Our task is to find the share of Cl replaced by Br for which the mean nearest-neighbour distance of RbCl (rock salt) comes to 3.407 Å, allowing a deviation of 0.007 Å. The calculations are done with PBEsol in Quantum ESPRESSO. Runs were not possible at arbitrary settings. We could use 0, 25, 50, 75 and 100 % and no others.

We begin at 25 % and obtain 3.313 Å.
The value is below the target. With only one point we cannot yet say in which direction to move, so we try 50 % next and get 3.352 Å.
The last two runs define a straight line, and it meets the target at about 85 %. Since 75 % is the nearest setting we can use, we run there and find 3.388 Å.
We moved in the right direction but stopped short of the target. Going on to 100 % gives 3.421 Å.
Neither 75 % nor 100 % gives a result within the tolerance, although the target of 3.407 Å lies between them and they are neighbours among the available settings. We therefore take 100 % as the closest, with 3.421 Å. If the result changed linearly between the two, the target would be reached at about 89 %.